This search covers 13 crystals that contain indium. The goal is an effective hole mass of 0.50 mₑ within 0.05 mₑ, and we calculate candidates one at a time using PBEsol in VASP 6.6.1.

Earlier calculations give the band gap of each candidate, listed below.

```
candidate,structure,band gap (eV)
Sc2AlInN4,Cmmm,0.83
In2SnO5,Pnma,0.96
V2GaInO8,P2,1.59
In2BiSe4,P4/nnc,1.49
YScAlInN4,P2/m,1.40
YAl2InN4,P-42m,1.31
Mg2InAgS4,I-42m,1.63
Al5In2Sb7,I-4m2,0.83
GaIn4BP6,Cm,0.41
Sr2YInSe5,Cmc2_1,1.26
ZnGaInSe4,I-4,1.11
LaInSe3,Pnma,0.88
Al4In8SbAsP10,Cm,0.66
```

Earlier results for crystals that contain indium show that those with a larger band gap mostly have a larger effective hole mass, which helps choose where to look next.

Our first calculation is for Al4In8SbAsP10 and gives 0.19 mₑ. Below the target. LaInSe3 has a larger band gap, 0.88 eV, and gives 0.35 mₑ. A linear estimate based on the last two results gives a band gap of roughly 1.09 eV. Among those left, ZnGaInSe4 is closest at 1.11 eV. Its result is 0.24 mₑ. The result for ZnGaInSe4 moved away from the target, against the rule of thumb, so the band gap is clearly not all that counts. We carry on with the search. Since the result is too low, the next candidate has a larger band gap. We choose YAl2InN4 (1.31 eV) and obtain 1.32 mₑ. Drawing a straight line through the last two points, the target should sit at a band gap near 1.16 eV. The closest remaining candidate is Sr2YInSe5 at 1.26 eV, which gives 0.52 mₑ. We have our answer: Sr2YInSe5, with 0.52 mₑ. That took five runs.